A screen of crystals that contain vanadium for a target formation energy

Using PBEsol in CP2K 2026.2, we went through 11 crystals that contain vanadium one candidate at a time, looking for one with a formation energy of -0.7834 eV/atom, within 0.1000 eV/atom.

The following table collects the volume per atom for each candidate, as obtained in earlier calculations.

```
candidate  structure  volume per atom (Å³)
V2CdO6          C2/m                 13.68
Hf2V           P-3m1                 19.23
ScVPt2          Amm2                 15.75
Ba2HfVO6      P4/mmm                 13.26
LuYV2O8          I-4                 11.45
VPbSbN          P3m1                 20.33
HfVO4           R-3m                  9.62
VWSi3Ge         P4mm                 13.50
HfVSn2O8        Immm                 11.88
TiV2N3        I4/mmm                  8.78
VB2           P6/mmm                  7.71
```

Among crystals that contain vanadium, a larger volume per atom has mostly gone together with a higher formation energy in earlier results. This trend guides which candidate we try next.

Calculating HfVO4 first, we find a formation energy of -2.8670 eV/atom. The value lies below the target, so we move to ScVPt2, whose larger volume per atom of 15.75 Å³ should help. It gives -0.7515 eV/atom. The result falls within the tolerance, so this is the crystal the search was after.